# Strain along [010] under uniaxial stress and the volume per atom of YSc4In2N7 (Cm)

At which strain along [010] under uniaxial stress does the volume per atom of YSc4In2N7 (Cm) reach 12.303 Å³, within 0.010 Å³? This is answered by calculations with MACE-MPA-0+D3(BJ) in MACE 0.3.16. The admissible settings are 0, +1.2, +2.4 and +3.6 %, and no values between them are computed.

At 0 %, the starting point, the result is 12.064 Å³. So far the value is too low. It is known that stretching a crystal usually gives it more volume. The search therefore moves to +1.2 %, with the result 12.143 Å³.

A straight line through the last two runs reaches the target at about +3.6 %. The nearest available setting is +3.6 %, which gives 12.306 Å³. The result lies within the tolerance of the target value, and the search stops after three runs.